### A target effective electron mass among crystals of three elements

Which of 13 crystals of three elements has an effective electron mass of 0.47 mₑ, within 0.03 mₑ? We calculated the effective electron mass one candidate at a time with PBE+D3(BJ) in CP2K.

Earlier calculations provide the band gap for the candidates, as summarised in the table.

<table>
<tr><th>candidate</th><th>structure</th><th>band gap (eV)</th></tr>
<tr><td>CsIF2</td><td>R-3m</td><td>2.404</td></tr>
<tr><td>SnSiO4</td><td>F222</td><td>2.582</td></tr>
<tr><td>KBiO2</td><td>R-3m</td><td>0.852</td></tr>
<tr><td>Si5SnC6</td><td>P31m</td><td>2.510</td></tr>
<tr><td>Al5Sb3As2</td><td>I-4m2</td><td>0.912</td></tr>
<tr><td>NaIF2</td><td>R-3m</td><td>2.193</td></tr>
<tr><td>AlGa2As3</td><td>P6_3mc</td><td>0.661</td></tr>
<tr><td>GaAlAs2</td><td>R3m</td><td>0.840</td></tr>
<tr><td>GaInP2</td><td>R3m</td><td>0.622</td></tr>
<tr><td>CsAgF2</td><td>R-3m</td><td>1.943</td></tr>
<tr><td>LuBO3</td><td>R-3c</td><td>5.188</td></tr>
<tr><td>KLi7O4</td><td>P-43m</td><td>4.084</td></tr>
<tr><td>SrSeS</td><td>Cc</td><td>0.799</td></tr>
</table>

In earlier results for crystals of three elements, the effective electron mass was mostly larger where the band gap was larger. The search uses this as a guide. The first candidate is Al5Sb3As2, whose effective electron mass comes out as 0.15 mₑ. This is too low, so we turned to a crystal with a larger band gap: CsIF2, whose band gap is 2.404 eV, gives 1.07 mₑ. The last two results, taken on a straight line, call for a band gap near 1.431 eV, and the best match remaining, CsAgF2 with 1.943 eV, gives 0.46 mₑ. That is close enough to the target, 0.47 mₑ, and the search ends with this crystal after three runs.